Among 10 crystals with the Heusler structure, we search for one with a Fermi velocity of 2.38 ×10⁵ m/s, within 0.40 ×10⁵ m/s. Candidates are calculated one at a time with PBEsol in Quantum ESPRESSO.

Earlier calculations give the mean nearest-neighbour distance of each candidate, listed below.

| candidate | mean nearest-neighbour distance (Å) |
|---|---|
| LiAg2Sn | 2.827 |
| LiCo2Ge | 2.390 |
| Ni2ReSi | 2.484 |
| HfInCu2 | 2.730 |
| InNi2Ag | 2.628 |
| TiAlFe2 | 2.493 |
| NbCo2Ag | 2.579 |
| Al2NiRh | 2.537 |
| Ni2AgSi | 2.508 |
| CuAgAu2 | 2.727 |

For crystals with the Heusler structure, earlier results show mean nearest-neighbour distances and Fermi velocities rising together in most cases, and the choice of candidates follows this.

1. The first candidate is HfInCu2, with a Fermi velocity of 7.46 ×10⁵ m/s.
2. This is too high, so a crystal with a smaller mean nearest-neighbour distance is next: Al2NiRh, at 2.537 Å. It gives 4.94 ×10⁵ m/s.
3. The result is too high. Next is Ni2ReSi, whose mean nearest-neighbour distance is smaller (2.484 Å), giving 2.56 ×10⁵ m/s.

This is within tolerance of the target, 2.38 ×10⁵ m/s, so this crystal is the one sought. The search took three runs.